Among 8 crystals that contain antimony, one is sought whose band gap equals 0.41 eV within 0.05 eV. Each candidate is calculated in turn with PBE+D3(BJ) in the unnamed plane-wave code.

The table below lists the formation energy of each candidate, taken from earlier calculations.

| candidate | structure | formation energy (eV/atom) |
|---|---|---|
| BiSbS3 | P2_1/m | -0.4200 |
| NbSbS4 | I-4 | -0.4571 |
| TaSbF8 | P2/m | -2.6988 |
| AgSbCl4 | P3m1 | -0.6472 |
| Bi3SbTe6 | C2/m | -0.2054 |
| AgSbI4 | P3m1 | -0.4039 |
| Bi3SbTe6 | Cm | -0.2037 |
| Sb2As2Te3SeS2 | P-1 | -0.1303 |

In earlier results for crystals that contain antimony, those with a higher formation energy mostly had a smaller band gap. The search relies on this trend when choosing candidates.

The search begins with NbSbS4, and the calculation gives 0.55 eV.

Since the result is above the target, a crystal with a higher formation energy is chosen next. This is AgSbI4, whose formation energy is -0.4039 eV/atom, and its result is 0.00 eV.

This is too low, so the next candidate should have a lower formation energy: BiSbS3, with -0.4200 eV/atom. It gives 0.49 eV.

The search ended without a match. Judging from the results so far and the rule that guided the search, the sought crystal should have a formation energy between -0.4200 eV/atom and -0.4039 eV/atom, but none of the untried candidates falls in that range. The closest result, 0.49 eV, belonged to BiSbS3.